Sought: the pressure that gives GePbCO6 (P2) a mean nearest-neighbour distance of 1.5884 Å, within 0.0009 Å. All runs were made with PBE in VASP. No settings other than 0, 2.5, 5 and 7.5 GPa were considered in the calculations.

The search is started at 0 GPa, where 1.5943 Å is obtained.

The next run used 5 GPa, which gave 1.5820 Å. This setting was chosen on the side indicated by physics, since pressure usually brings the atoms closer together and the preceding value was too high.

The target is estimated at about 2.4 GPa by a straight line through the two latest runs. The nearest setting that can be used is 2.5 GPa, and it gives 1.5878 Å.

The search ends at 2.5 GPa, where 1.5878 Å meets the target. Three runs were needed.

A complete record of the runs, arranged in the order in which they were made, is given in the table below.

| pressure (GPa) | mean nearest-neighbour distance (Å) |
|---|---|
| 0 | 1.5943 |
| 5 | 1.5820 |
| 2.5 | 1.5878 |